The aim is to find, among 11 crystals of space group R-3m, one whose band gap is 4.90 eV to within 0.09 eV. Each candidate is calculated in turn with r2SCAN, using VASP. We took structures that had already been relaxed with PBEsol.

Below is the mean atomic mass for all candidates, known before the search starts.

| candidate | mean atomic mass (u) |
|---|---|
| Cd2TeSe | 108 |
| NaMoO2 | 38 |
| KNa4AuSb2 | 71 |
| Zr2Hf3C5 | 78 |
| Al3NO3 | 20 |
| VMn4Cr2W | 70 |
| InAgS2 | 72 |
| MgZrBi2 | 133 |
| LuSeF | 91 |
| ZrGeO4 | 38 |
| LuGaN2 | 68 |

Among crystals of space group R-3m, a higher mean atomic mass has mostly gone with a smaller band gap in earlier results. We use that to guide the choice.

Our first calculation is for MgZrBi2 and gives 0.00 eV. That is too low, so a crystal with a lower mean atomic mass is next: NaMoO2, whose mean atomic mass is 38 u. It gives 0.00 eV. Too low a value calls for a lower mean atomic mass. The candidate Al3NO3, with 20 u, is calculated next and gives 4.93 eV. This is the crystal we were looking for, so the search stops here.